Which of the 12 crystals that contain phosphorus has a Young's modulus of 397.3 GPa, give or take 9.0 GPa? I checked one candidate at a time with PBEsol calculations in the unnamed code.

For each candidate, the formation energy is known from previous calculations:

```
candidate     structure  formation energy (eV/atom)
Al3InSbAsP2        Pmm2                       -0.32
In6As5P            P3m1                       -0.19
Al3Ga3AsP5           Cm                       -0.47
Cu3PS4            I-42m                       -0.33
Ga4In2As3P3          P1                       -0.29
AlGaIn4As4P2         P1                       -0.26
In5SbAs3P           R3m                       -0.15
TaPO4              Cmmm                       -2.07
Zn3SiGe2P6           C2                       -0.22
Ta3PC2              R32                       -0.28
Al2In4Sb3P3          Cm                       -0.15
Ga4SbAs2P          P3m1                       -0.24
```

Among crystals that contain phosphorus, a higher formation energy has mostly gone with a lower Young's modulus in earlier results. That steered which candidate I picked next.

The first candidate was Zn3SiGe2P6, and its Young's modulus came out as 129.2 GPa. The value was below the target. Going to a lower formation energy meant TaPO4, at -2.07 eV/atom, which gave 394.5 GPa. Since this is within the tolerance, this crystal is the answer, found after two runs.